Let's find which of 11 crystals that contain tin reaches a formation energy of -1.9799 eV/atom, within 0.0800 eV/atom. The formation energy of each candidate comes from RPBE+D3 in VASP 6.6.1, one at a time.

The table below lists the mean nearest-neighbour distance for every candidate, taken from earlier calculations.

```
candidate,mean nearest-neighbour distance (Å)
ZnSnN2 (P-6m2),2.00
SrSnP (P4/nmm),2.69
LiSnP (P4/nmm),2.48
SnO2 (P3_221),1.98
Si2GeSnO8 (P1),1.71
SnO2 (P6_222),1.96
MgSnP (P4/nmm),2.55
SnO2 (C222_1),1.96
Cu2ZnSnSe4 (I-4),2.44
SnSiO4 (C2),1.77
ZnCdSn2O6 (R3),2.08
```

The choice is guided by earlier results for crystals that contain tin, in which a larger mean nearest-neighbour distance mostly came with a higher formation energy. So we try ZnCdSn2O6 first, and the formation energy is -1.4885 eV/atom. The result is above the target, so we pick a crystal with a smaller mean nearest-neighbour distance, namely SnO2 (P6_222) at 1.96 Å, and get -1.1786 eV/atom. The rule of thumb doesn't hold for SnO2 (P6_222): the result got further from the target, so other things matter besides the mean nearest-neighbour distance. Since that's too high, we look for a smaller mean nearest-neighbour distance. For Si2GeSnO8 the mean nearest-neighbour distance is 1.71 Å, and the result is -2.0275 eV/atom. This is close enough to the target of -1.9799 eV/atom, so the search can stop with this crystal.